Among 15 films with (010) faces, the workflow seeks one with an ionisation energy within 0.20 eV of 5.51 eV, calculating the ionisation energy with HSEsol in VASP 6.6.1 for one candidate at a time. Before these calculations, each structure was relaxed with r2SCAN. The table lists the band gap for each candidate, taken from earlier calculations.

| candidate | crystal structure | film | band gap (eV) |
|---|---|---|---|
| TiGeO4(010) | Cmmm | 6.5 Å | 3.307 |
| BaAg2SnS4(010) | I222 | 3.6 Å | 3.071 |
| Pb5Se2S3(010) | Immm | 12.2 Å | 1.738 |
| B3SbAs2(010) | Imm2 | 10.5 Å | 0.674 |
| Ga2In2SbAs3(010) | Cm | 6.3 Å | 0.775 |
| Sc2HfGeO7(010) | Cm | 4.4 Å | 4.948 |
| InCuSeS(010) | Cc | 11.9 Å | 1.451 |
| HfSnO4(010) | Pnc2 | 9.8 Å | 3.948 |
| ZnHg2Te3(010) | Imm2 | 20.6 Å | 0.948 |
| Cd2Pb3Se5(010) | C2/m | 9.0 Å | 1.641 |
| GaIn2Sb3(010) | Imm2 | 20.3 Å | 0.742 |
| Cd2Hg3Te3Se2(010) | Cm | 6.9 Å | 1.663 |
| MgV2O6(010) | C2/m | 5.2 Å | 4.118 |
| Li2TiO3(010) | C2/c | 8.6 Å | 3.701 |
| Cu2GeS3(010) | Cc | 11.2 Å | 1.534 |

Earlier results for films with (010) faces indicate that those with a larger band gap mostly have a higher ionisation energy, and the search uses this.

Run 1: Cu2GeS3(010), giving 5.84 eV. Since the value is too high, the next candidate is InCuSeS(010), whose band gap is smaller (1.451 eV). Result: 5.77 eV. This is too high, so the next candidate has a smaller band gap: Ga2In2SbAs3(010), with 0.775 eV. It gives 5.33 eV. This is the crystal being looked for. The search ends after three runs.